This search examines 13 crystals of space group Imm2 for a band gap of 1.6 eV, with a tolerance of 0.2 eV. Each candidate is calculated individually with TPSS, using VASP 6.6.1. The geometries were taken from an earlier relaxation with PBEsol. For all candidates, the mean atomic mass is available in advance, as shown below.

| candidate | mean atomic mass (u) |
|---|---|
| Mg2GeH2O5 | 20.33 |
| ZrHfVN3 | 60.45 |
| Pb5Te2Se2S | 148.12 |
| GaB2Sb2As | 68.30 |
| SiGeSn2O8 | 38.84 |
| Ge5Te2Se2S | 80.84 |
| Al2GaSb2As | 73.69 |
| Sr6GeSnO2 | 74.91 |
| Al3Ga2As3P2 | 50.71 |
| Al3SbAs2 | 58.76 |
| Al3BiAsP | 65.97 |
| LaYAl2O6 | 37.78 |
| GaIn2Sb2P | 95.64 |

For crystals of space group Imm2, earlier results indicate that the band gap is mostly smaller where the mean atomic mass is higher. This trend is used to choose the next candidate.

The search begins with Al2GaSb2As, which gives 0.6 eV.

This is too low, so a crystal with a lower mean atomic mass is taken next. The choice is Al3Ga2As3P2, with a mean atomic mass of 50.71 u, and it gives 1.5 eV.

The search among the crystals is therefore complete, with this crystal meeting the target of 1.6 eV.